The question is at what share of Si replaced by Al the distance to the site's neighbours of HfTiSi2 (P2_1/m) reaches 2.678 Å, to within 0.002 Å. It is answered by calculations with PET-MAD-S 1.6 in UPET 0.3.1. For reference, the available settings are 0, 6.25, 12.5 and 25 %, and no others.

Starting at 25 %, the result is 2.683 Å. As the opening run used the end-most setting and the result was too high, the search can only go one way from here. 6.25 % gave 2.673 Å.

By a linear estimate the target sits at about 15.6 %, so the next run is at the nearest available setting, 12.5 %. Result: 2.681 Å. Search ends without a match. The target of 2.678 Å falls between the results for 6.25 % and 12.5 %, adjacent settings, and both miss by more than the tolerance. Best available: 12.5 %, giving 2.681 Å. Linear interpolation puts the target at roughly 10.2 %.

For the record, every run described above, oldest first:

| share replaced (%) | mean distance to neighbours (Å) |
|---|---|
| 25 | 2.683 |
| 6.25 | 2.673 |
| 12.5 | 2.681 |